Question: which of the 12 crystals that contain selenium has a Debye temperature of 367.0 K, within 8.0 K? The Debye temperature is calculated with HSE06 in the unnamed code, one candidate at a time.

The mean nearest-neighbour distance of each candidate is known from earlier calculations:

```
candidate           mean nearest-neighbour distance (Å)
Ga4Cu2P2SeS3 (C2)                                  2.33
AlGaSe5 (I-4)                                      2.45
Ca2GaAgSe4 (I-42m)                                 2.57
Cd3PbSe4 (Pm-3m)                                   2.91
Zn3Be3Te4Se2 (P1)                                  2.39
MgCdSe2 (P-4m2)                                    2.60
CdPbSe2 (P4/mmm)                                   2.97
Pd3Se2 (R32)                                       2.53
TeSeO6 (R-3)                                       1.79
La2Se3 (P-3m1)                                     3.00
Mg2GaAgSe4 (I-42m)                                 2.49
Ga4Cu2P2Se3S (C2)                                  2.36
```

In earlier results for crystals that contain selenium, the Debye temperature is mostly lower where the mean nearest-neighbour distance is larger. This is used to select among the candidates. First, AlGaSe5. Result: 241.8 K. Too low, so a crystal with a smaller mean nearest-neighbour distance is next: Ga4Cu2P2SeS3, with mean nearest-neighbour distance 2.33 Å. It gives 370.8 K. The result matches the target 367.0 K, so this is the crystal looked for. The search stops after two runs.